# Finding the biaxial strain in the (001) plane that gives CsF (rock salt) a target band gap

We want the biaxial strain in the (001) plane at which CsF (rock salt) has a band gap of 5.045 eV, to within 0.020 eV. The runs use LDA in Elk. All structures were first relaxed with PBEsol. The calculations here then started from them. The available settings are 0, +1.5, +3 and +4.5 %. There are no runs at any other setting.

The first run is at +4.5 % and gives 4.785 eV.

Too low at an extreme setting means the search can only move one way. The next run uses +1.5 % and returns 5.049 eV. Inside the tolerance. The search finishes after two runs.